# Locating the biaxial strain in the (001) plane at which Ba2Si (antifluorite) reached the desired volume per atom

The question was at which biaxial strain in the (001) plane the volume per atom of Ba2Si (antifluorite) would reach 40.5 Å³, within 0.1 Å³. Calculations with PBEsol in Quantum ESPRESSO were used to answer it. Calculations could be performed at -1.5, -0.75, 0, +0.75 and +1.5 %, and at these settings alone.

At 0 %, the first calculation yielded 40.0 Å³.

The current result was too low. As stretching a crystal usually gives it more volume, the setting was moved to +1.5 %, where the value came out at 41.0 Å³.

A straight line through the last two runs reached the target at about +0.75 %. The nearest available setting was +0.75 %, which gave 40.5 Å³.

The result was therefore close enough to the target of 40.5 Å³, and no further runs were made.